To determine at which biaxial strain in the (001) plane the isotopically pure lattice thermal conductivity at 300 K of ZnSe (zinc blende) comes to 21.60 W/(m K) (within 0.20 W/(m K)), we performed a series of PET-MAD-S 1.6 calculations with UPET. Runs can be carried out only at -1.5, -0.75, 0, +0.75 and +1.5 %, with no intermediate settings.

Starting at 0 %, we obtain 23.32 W/(m K). This is too high, and since a single run does not show which direction to take, a second run was made at +1.5 %, giving 21.01 W/(m K). The results at 0 % and +1.5 % enclose the target, so we continued at +0.75 % between them, which gives 21.94 W/(m K). The target of 21.60 W/(m K) lies between the results for the neighbouring settings +0.75 % and +1.5 %, but neither result is within the tolerance. The closer of the two is +0.75 %, with 21.94 W/(m K), and a straight line between the two results reaches the target at about +1.02 %.